**Search over biaxial strain in the (001) plane for a target volume per atom in Cs2TeI6 (Fm-3m)**

This entry records the search for the biaxial strain in the (001) plane at which the volume per atom of Cs2TeI6 (Fm-3m) reaches 44.050 Å³, within 0.040 Å³. Each run is a PBEsol calculation performed in GPAW. Calculations are available only at the following settings: 0, +0.8, +1.6 and +2.4 %.

The first run, at 0 %, gives 43.449 Å³. So far the result is too low. It is known that stretching a crystal usually gives it more volume. The search therefore moves to +0.8 %, which yields 43.779 Å³. A linear estimate based on the last two results places the target near +1.46 %. The closest setting that can be used is +1.6 %, and it yields 44.063 Å³. This value meets the target of 44.050 Å³ within the tolerance, which concludes the search.

The runs described above are listed below in the order in which they were carried out.

```
strain (%)  volume per atom (Å³)
0                         43.449
0.8                       43.779
1.6                       44.063
```